## Finding the thickness of a film with (110) faces that gives WSiGe (I4mm) a chosen surface energy

For WSiGe (I4mm), we search for the thickness of a film with (110) faces at which the surface energy equals 2.215 J/m² within 0.004 J/m². All runs use PBEsol in GPAW 26.7.0. Only 4.6, 6.9, 9.2 and 11.5 Å are available as settings for the runs.

A first run at 6.9 Å returns 2.206 J/m². This falls short of the target, and one point cannot tell the direction. A second run at 4.6 Å gives 2.151 J/m². That moves away from the target, so the next run is at 11.5 Å, in the opposite direction, and yields 2.255 J/m². The runs at 6.9 Å and 11.5 Å bracket the target. We try 9.2 Å in between and obtain 2.217 J/m². That is close enough to the target 2.215 J/m², and the search ends. It takes four runs in total.

Below, the runs appear in the order in which we perform them.

| thickness (Å) | surface energy (J/m²) |
|---|---|
| 6.9 | 2.206 |
| 4.6 | 2.151 |
| 11.5 | 2.255 |
| 9.2 | 2.217 |